# Finding the isotropic strain that gives CsPbBr3 (cubic perovskite) the wanted width of the top valence band

For CsPbBr3 (cubic perovskite), the width of the top valence band is to be brought to 2.11 eV, within 0.02 eV, by varying the isotropic strain. Calculations with LDA in the unnamed plane-wave code supply the values. Only the settings 0, +0.6, +1.2, +1.8 and +2.4 % can be computed.

Run one is made at 0 % and gives 2.37 eV. A value too high at the extreme setting leaves settings on one side only. Of these, +0.6 % comes next. Its result is 2.24 eV. By a linear estimate from the two most recent runs, the target lies at about +1.20 %. At +1.2 %, the nearest available setting, the result is 2.12 eV. The search ends here, after three runs. The result is within the tolerance.